For 11 crystals that contain silicon, the aim was to find one with a maximum zone-centre phonon frequency without LO shift of 936.6 cm⁻¹, within 20.0 cm⁻¹. The maximum zone-centre phonon frequency without LO shift was obtained one candidate at a time, with MACE-MPA-0 in MACE.

The table below gives the mean nearest-neighbour distance for each candidate, as obtained in earlier calculations.

```
candidate	mean nearest-neighbour distance (Å)
NbSiC2 (P-4m2)	1.94
Si3GeP4SeO (P1)	2.10
MgSiAs2 (Pna2_1)	2.44
Mg2MoSiO7 (Cm)	1.78
Si5SnC6 (P3m1)	1.91
BaZrSi2 (Amm2)	2.76
Pt2Ir2SiGe3 (Pm)	2.49
FeNi3Si4 (R3)	2.32
Mo6SiAs (Pm-3)	2.53
CoPd2RuSi8 (P4mm)	2.42
Si5SnC6 (Pm)	1.91
```

For crystals that contain silicon, a larger mean nearest-neighbour distance has been found in earlier results to go mostly with a lower maximum zone-centre phonon frequency without LO shift. The choice was guided by this.

For Pt2Ir2SiGe3, the first candidate, the maximum zone-centre phonon frequency without LO shift came out as 349.0 cm⁻¹. Too low, so the search moved to a smaller mean nearest-neighbour distance, choosing Mg2MoSiO7 at 1.78 Å. It gave 931.2 cm⁻¹. This agrees with the target of 936.6 cm⁻¹ within the tolerance, and the search was concluded with this crystal. In total, two runs were made.